For BiSb3Se6 (single layer), the question is what biaxial strain in its plane gives an electron affinity of 5.46 eV, within 0.02 eV. Runs at different settings were calculated in PySCF 2.15.1 with WC. Before these calculations, the crystal structures were relaxed with PBEsol, which is another method. No settings other than 0, +0.75, +1.5 and +2.25 % can be used in the calculations.

A first run is made at 0 %, and it gives 5.13 eV. Since the first result was too low and it came from the setting at the very end of the range, the search had to move in the only direction left. This led to +0.75 %, which gave 5.25 eV. A linear estimate from the last two runs gives about +2.06 %. The next run is therefore made at +2.25 %, the nearest available setting, and gives 5.46 eV. The result is within the tolerance, so the search is complete after three runs.

To make the steps easier to follow, every run described above is listed in the table below in the order it was made.

```
strain (%)	electron affinity (eV)
0	5.13
0.75	5.25
2.25	5.46
```